Which of these 11 films with (11-20) faces has a surface energy of 1.2 J/m², within 0.1 J/m²? We find out by calculating one candidate after another with PBEsol in VASP. Earlier calculations give the mean nearest-neighbour distance for each candidate, as follows.

| candidate | crystal structure | film | mean nearest-neighbour distance (Å) |
|---|---|---|---|
| Al3In2AsP4(11-20) | R3m | 8.0 Å | 2.3878 |
| NaCu4S4(11-20) | P-3m1 | 3.8 Å | 2.1887 |
| Na4TlBrCl4(11-20) | R-3m | 6.1 Å | 2.8051 |
| MgSnSb2(11-20) | R3m | 6.9 Å | 2.7780 |
| Ag6Au(11-20) | R-3 | 7.6 Å | 2.7671 |
| Al2CO(11-20) | P-6m2 | 8.6 Å | 1.9351 |
| GaIn2Sb2As(11-20) | P3m1 | 4.4 Å | 2.6097 |
| AlInSbP(11-20) | P3m1 | 6.4 Å | 2.4641 |
| Ag2IBr(11-20) | R3m | 4.5 Å | 2.6199 |
| AlIn3N4(11-20) | P3m1 | 3.4 Å | 1.9518 |
| ZnCdHgTe3(11-20) | P3m1 | 4.5 Å | 2.6564 |

Earlier results for films with (11-20) faces show that those with a larger mean nearest-neighbour distance mostly have a lower surface energy. That guides the choice here.

1. First candidate: Na4TlBrCl4(11-20). Its surface energy comes out at 0.3 J/m².
2. Too low. So next a crystal with a smaller mean nearest-neighbour distance: NaCu4S4(11-20), whose mean nearest-neighbour distance is 2.1887 Å. It gives 0.4 J/m².
3. Since that is too low, we pick a crystal with a smaller mean nearest-neighbour distance, namely Al2CO(11-20) at 1.9351 Å. It gives 1.4 J/m².
4. The last two results, on a straight line, point to a mean nearest-neighbour distance of about 1.9858 Å. AlIn3N4(11-20) is closest with 1.9518 Å and gives 1.2 J/m².

So this is the crystal we were looking for.